We look for the biaxial strain in the (11-20) plane that brings the volume per atom of CdHgAsI (R3m) to 36.367 Å³. A deviation of 0.050 Å³ is allowed. The method is PBE, in Quantum ESPRESSO. Runs are possible only at 0, +0.75, +1.5 and +2.25 %.

The calculation at 0 % comes first. It gives 35.379 Å³. The current value is too low. Physics tells us that stretching a crystal usually gives it more volume. This points to +1.5 %, which gives 35.985 Å³. From the last two runs, a straight line puts the target at about +2.45 %. The nearest setting is +2.25 %. There we get 36.347 Å³. This is within the tolerance. The search ends.